Calculations with LDA in SIESTA, one candidate at a time, are to find which of 10 crystals that contain indium has a maximum zone-centre phonon frequency without LO shift of 331 cm⁻¹ within 20 cm⁻¹. The mean atomic mass of each candidate is already known and is listed below.

```
candidate         mean atomic mass (u)
InSbTe2S (R3m)                   104.8
In5Sb2As2P (R3m)                  99.8
AlGa2InSb4 (Cm)                   96.0
YInAu2 (Heusler)                 149.4
In2NiCu (P2/m)                    88.0
KInO2 (R-3m)                      46.5
In2O (Pn-3m)                      81.9
In3BiO6 (R3)                      64.9
InBPN (R3m)                       42.7
AlIn6Sb7 (R3)                    112.0
```

In crystals that contain indium, as earlier results show, the maximum zone-centre phonon frequency without LO shift mostly falls as the mean atomic mass rises, being lower where the mean atomic mass is higher, and the choice follows this.

First, In5Sb2As2P is calculated, giving 303 cm⁻¹.

This result is too low, so a crystal with a lower mean atomic mass is taken next: AlGa2InSb4, with a mean atomic mass of 96.0 u. It gives 317 cm⁻¹.

The crystal sought is thus found, its value meeting the target of 331 cm⁻¹ within the tolerance.